I looked for a crystal among 10 crystals of space group I-42d with a band gap of 0.91 eV within 0.10 eV, calculating one candidate at a time with r2SCAN+rVV10 in VASP. The geometries come from a prior relaxation with r2SCAN. The candidates and their known mean atomic masses are as follows.

```
candidate,mean atomic mass (u)
BeGeAs2,57.9
GeSn3,107.2
NaInO2,42.5
CuPN2,30.6
ZnGeAs2,72.0
SiSn3,96.1
NaInS2,50.5
SiO2,20.0
BeSnAs2,69.4
NaInSe2,73.9
```

Among crystals of space group I-42d, a higher mean atomic mass has mostly gone with a smaller band gap in earlier results. That guided the choice here. First candidate: SiO2, giving 6.42 eV. The result is above the target, so I took GeSn3, with a higher mean atomic mass of 107.2 u. It gives 0.00 eV. A linear estimate through the last two results puts the mean atomic mass at about 94.8 u. The nearest remaining crystal, SiSn3 at 96.1 u, gives 0.00 eV. That is too low, so the next candidate has a lower mean atomic mass: ZnGeAs2, at 72.0 u. It gives 0.58 eV. The last two results give a linear estimate of about 58.3 u for the mean atomic mass. Among the remaining candidates, BeGeAs2 is nearest at 57.9 u. It gives 0.88 eV. This is the crystal in question. The search is finished after five runs.